At which strain along [001] under uniaxial stress does the volume per atom of AlFeCo2 (Heusler) reach 11.43 Å³, within 0.01 Å³? Calculations with HSE06 in the unnamed plane-wave code answer this. We can compute results at -3.6, -2.4, -1.2 and 0 %, and at no other setting.

First, a run at 0 %. It gives 11.50 Å³. The value so far is too high. It is known that stretching a crystal usually gives it more volume. The next run therefore used -1.2 % and gave 11.43 Å³. This is close enough to the target of 11.43 Å³. The search stops here.